Target electron affinity of SiC (wurtzite): scan in thickness of a hydrogen-capped film with (10-10) faces

Target: electron affinity of SiC (wurtzite) equal to 1.611 eV (tolerance 0.030 eV). Varied: thickness of a hydrogen-capped film with (10-10) faces. Method: PBE, VASP. No runs are provided outside the set 5.4, 8, 10.7 and 13.4 Å.

At 13.4 Å, the first calculation yields 2.305 eV. Result of the first run, at an extreme setting: too high. Settings on one side are therefore excluded, and 10.7 Å is run next. It gives 2.189 eV. Right direction, insufficient step. Next run at 8 Å: 1.991 eV. The change was in the right direction but short of the target. At 5.4 Å, the result is 1.619 eV. This is within the tolerance, and the search ends.

The runs described above are listed below in the order in which they were made.

| thickness (Å) | electron affinity (eV) |
|---|---|
| 13.4 | 2.305 |
| 10.7 | 2.189 |
| 8 | 1.991 |
| 5.4 | 1.619 |